We search 12 crystals that contain nitrogen for one with a mean nearest-neighbour distance of 2.252 Å, within 0.010 Å, and calculate the mean nearest-neighbour distance with optPBE-vdW in VASP 6.6.1 for one candidate at a time.

We already know the mean atomic mass of all candidates, as the following table shows.

| candidate | mean atomic mass (u) |
|---|---|
| CdGeN2 (R-3m) | 53 |
| ZrVW2N2 (Amm2) | 90 |
| HfNbN2 (P6_3/mmc) | 75 |
| TiN (rock salt) | 31 |
| HfTaN2 (P6_3/mmc) | 97 |
| ScAlN2 (Cmmm) | 25 |
| ZnAlSeN (R3m) | 46 |
| TiTa3N2 (P3m1) | 103 |
| La2BiN (P4/nmm) | 125 |
| Ta3VN2 (P3m1) | 104 |
| NbN (NiAs type) | 53 |
| VN (rock salt) | 32 |

Earlier results for crystals that contain nitrogen show that those with a higher mean atomic mass mostly have a larger mean nearest-neighbour distance, and this guides the choice. For ScAlN2, the first candidate, we get 1.954 Å. We are below the target and move to a higher mean atomic mass: HfNbN2, at 75 u, yields 2.246 Å. This crystal is the one the search looks for, so it ends here.